### Finding a crystal with a given in-plane Young's modulus among sheets that contain titanium

Our task is to find, among 12 sheets that contain titanium, a crystal with an in-plane Young's modulus of 87.92 N/m, within 2.00 N/m. Each candidate is calculated in turn with PET-OMat-S, using UPET 0.3.1.

Each candidate's mean nearest-neighbour distance is already available from earlier calculations, and the table below sets these values out.

```
candidate,mean nearest-neighbour distance (Å)
TiCl2,2.487
ZrTiS6,2.301
HfTiS4,2.467
Ti2BrN2Cl,2.248
TiS2,2.430
HfTiTe4,2.819
TiS3,2.257
Ti2WTe3Se3,2.620
TiW2Te3Se3,2.623
TiSn3SeS7,2.522
TiSe2,2.565
HfTiSe4,2.605
```

Earlier results for sheets that contain titanium show that those with a larger mean nearest-neighbour distance mostly have a lower in-plane Young's modulus, and this guides our choice among the candidates.

Our first choice is TiW2Te3Se3, for which we obtain 60.54 N/m. As the last result is too low, we pick TiS2, whose mean nearest-neighbour distance of 2.430 Å is smaller, and find 68.28 N/m. Since the value is too low, the search turns to a smaller mean nearest-neighbour distance, choosing TiS3 (2.257 Å). It gives 88.14 N/m. Since this is within the tolerance of the target, this crystal is the one we were looking for.